## Selection by mean nearest-neighbour distance within a set of crystals that contain molybdenum

The aim was to find, among 13 crystals that contain molybdenum, a crystal whose mean nearest-neighbour distance equals 2.61 Å to within 0.03 Å. Each candidate was calculated in turn using MS2 in VASP.

For each candidate the mean atomic mass is already available, and the values are listed below.

| candidate | structure | mean atomic mass (u) |
|---|---|---|
| HfMoSi | P-62m | 100.8 |
| WMo2 | P4/mmm | 125.2 |
| ZrWMo4N6 | P3m1 | 61.9 |
| TaW2MoN4 | Amm2 | 87.6 |
| WMo3N4 | P-6m2 | 66.0 |
| Ta2MoO8 | Cmm2 | 53.3 |
| TiMo3N4 | P-6m2 | 49.0 |
| CrAlMo4N6 | R3 | 45.6 |
| W3Mo2 | Fmmm | 148.7 |
| BaMoO3 | cubic perovskite | 56.3 |
| Li2MoGeO6 | R-3 | 27.8 |
| Ta3MoC4 | Pm-3m | 85.9 |
| MoN | WC type | 55.0 |

Earlier data for crystals that contain molybdenum suggest that the mean atomic mass and the mean nearest-neighbour distance vary together: where the mean atomic mass is higher, the mean nearest-neighbour distance is mostly larger as well. The choice of candidates followed this pattern. For the first candidate, TaW2MoN4, the calculation gave 2.18 Å. Since the value was too low, W3Mo2 was calculated next, its mean atomic mass of 148.7 u being higher. The result was 2.73 Å. Fitting a straight line to the last two results suggests a mean atomic mass of roughly 135.4 u. WMo2, at 125.2 u, is the closest of the candidates left and gave 2.73 Å. Since the value was too high, HfMoSi was calculated next, its mean atomic mass of 100.8 u being lower. The result was 2.61 Å. As the value lies within the tolerance, this is the crystal sought, found after four runs.